We seek the biaxial strain in the (110) plane at which NbP (I4_1md) has an in-plane stress of 10.8 GPa, to within 1.0 GPa. The in-plane stress is calculated with PBE using VASP. Consider only -3, -1.5, +1.5 and +3 %, since runs at any other setting are not possible here.

The first run, at −3 %, gives −14.9 GPa.

The current result is too low. It is known that more stretching needs more tensile stress. The search therefore moves to +1.5 %, which gives 6.0 GPa.

The line through the two most recent results meets the target at roughly +2.5 %. Rounded to an available setting, this is +3 %, giving 11.1 GPa.

The value is accepted. In total, three runs were made.